Search over pressure for a wanted lattice parameter c of Ti2NbVO8 (C2/m)

Sought: the pressure at which Ti2NbVO8 (C2/m) has a lattice parameter c of 4.64 Å, within 0.01 Å. Calculations with PBE in VASP. Runs are possible only at 0, 1.5, 3 and 6 GPa.

Run 1 at 0 GPa: 4.69 Å. 3 GPa comes next, because the value is too high and pressure usually shortens the lattice parameters. It yields 4.67 Å. A straight line through the last two runs reaches the target at about 7.5 GPa. The nearest available setting, 6 GPa, gives 4.64 Å. The search is complete after three runs, as this result lies within tolerance.

Below are all runs, in the order they were made.

```
pressure (GPa)	c (Å)
0	4.69
3	4.67
6	4.64
```